To find the share of Ga replaced by In at which AlGa3O6 (Cm) has a formation energy of -1.745 eV/atom, within 0.020 eV/atom, a series of PBE calculations was run in Quantum ESPRESSO. Only the settings 0, 33.3, 66.7 and 100 % were available for the runs.

We start at 0 %, where the calculation yields -2.103 eV/atom. The opening run sat at one end of the available settings, and the value it produced was too low. The remaining candidates all lie on one side, so 66.7 % comes next. Its result is -1.844 eV/atom. From the last two runs, a linear estimate puts the target at about 92 %. The closest setting available is 100 %, and there the result is -1.746 eV/atom. The value is close enough to the target, and the search ends after three runs.